The band gap of 8 crystals of space group P3_121 is to be calculated with LAK in VASP, one candidate at a time, until one meets 3.4 eV within 0.2 eV. All structures had previously been relaxed with PBE, a different method from the one used for the properties. The mean atomic mass is already known for every candidate and is listed in the table below.

<table>
<tr><th>candidate</th><th>mean atomic mass (u)</th></tr>
<tr><td>GeO2</td><td>34.9</td></tr>
<tr><td>AlSbO4</td><td>35.5</td></tr>
<tr><td>SiO2</td><td>20.0</td></tr>
<tr><td>Te</td><td>127.6</td></tr>
<tr><td>GaPO4</td><td>27.4</td></tr>
<tr><td>Se</td><td>79.0</td></tr>
<tr><td>AlPO4</td><td>20.3</td></tr>
<tr><td>TiO2</td><td>26.6</td></tr>
</table>

For crystals of space group P3_121, earlier results indicate that the band gap is mostly smaller where the mean atomic mass is higher, and the search made use of this. For the first candidate, GaPO4, the calculation gives 5.0 eV. The result is above the target, so AlSbO4, with a higher mean atomic mass of 35.5 u, is calculated next and gives 3.3 eV. This crystal therefore meets the target of 3.4 eV, which completes the search after two runs.